We want to find the thickness of a film with (11-20) faces at which MgCdSeS (P3m1) has an electron affinity of 3.922 eV, give or take 0.020 eV. To get there, we run PBEsol in VASP 6.6.1. We can only run it at 6.2, 8.3, 10.4 and 12.5 Å, so those are the settings to pick from.

The first run, at 6.2 Å, gives 3.689 eV. Too low on the first try, and that was at the end of the range, so there is nothing further in that direction. We go to 8.3 Å, which comes out at 3.928 eV. This result meets the target within the tolerance, and with two runs made, we're finished.